We want the biaxial strain in the (001) plane at which Hf2Cu (I4/mmm) has a Fermi velocity of 4.230 ×10⁵ m/s. A deviation of up to 0.020 ×10⁵ m/s is acceptable. The calculations use PBEsol in VASP. Runs are available only at -1.6, -0.8, 0, +0.8 and +1.6 %.

At -0.8 %, the first run yields 4.120 ×10⁵ m/s. The value lies below the target. One point does not fix the direction. So we try 0 % next, which gives 4.003 ×10⁵ m/s.

Draw a straight line through the last two results. It meets the target near -1.55 %. We run the nearest setting, -1.6 %, and get 4.226 ×10⁵ m/s. The result is close enough to 4.230 ×10⁵ m/s. The search is complete after three runs.